Crystals of space group C2/c: identification of a crystal with a specified formation energy

The search covers 11 crystals of space group C2/c, with the aim of finding a formation energy of -0.615 eV/atom (tolerance 0.100 eV/atom). Candidates were calculated one after another with PBEsol in Quantum ESPRESSO 7.5.

The table below lists the mean nearest-neighbour distance of each candidate as known from earlier calculations.

```
candidate	mean nearest-neighbour distance (Å)
YNbO4	1.952
AlInSe2	2.592
BeCd2	2.550
NaLiV2O6	1.779
NaCdBO3	1.729
Cu2PbO2	1.928
LaNbS4	2.454
Ni2Pd	2.509
NaCaBO3	1.734
RbLiF2	2.073
In2CuSn2	2.705
```

Among crystals of space group C2/c, a larger mean nearest-neighbour distance has mostly gone with a higher formation energy in earlier results, and the selection was made accordingly.

First, LaNbS4 was calculated. The result is -1.419 eV/atom. This is below the target, so a crystal with a larger mean nearest-neighbour distance was chosen next: AlInSe2, whose mean nearest-neighbour distance is 2.592 Å. It gives -0.640 eV/atom. This crystal is the one sought, and the search ends after two runs.